**Which of the crystals that contain nitrogen reaches the wanted density**

This workflow searches 10 crystals that contain nitrogen for one whose density equals 8.2 g/cm³ to within 0.3 g/cm³, calculating candidates one after another with PET-OMAD-S in UPET.

Each candidate's mean atomic mass is already known and serves as a guide. The values are listed below.

```
candidate          mean atomic mass (u)
AlBN2 (R3m)                       16.45
YSc2N3 (C2/m)                     36.81
Ga4In2Sb5N (P3m1)                 94.28
HfTiN2 (C2/m)                     63.59
ZrRuN2 (R-3m)                     55.08
AlInSn4N2 (P-6m2)                 80.58
GaIn2N3 (P-3m1)                   56.90
Sc2AlBN4 (Cm)                     22.97
WN (P6_3mc)                       98.92
Zr2RuN3 (P-3m1)                   54.26
```

Since, among crystals that contain nitrogen, the density has mostly been higher where the mean atomic mass is higher, the workflow takes this into account when choosing the next candidate.

The search starts with ZrRuN2, and the calculation gives 8.8 g/cm³. This is too high, so the next candidate should have a lower mean atomic mass. The choice is YSc2N3, whose mean atomic mass is 36.81 u, and it gives 5.0 g/cm³. From the last two points, a linear estimate suggests a mean atomic mass of roughly 52.20 u. The candidate nearest to this is Zr2RuN3, with 54.26 u, and its result is 8.3 g/cm³. With this value the crystal meets the requirement, and no further candidates need to be calculated.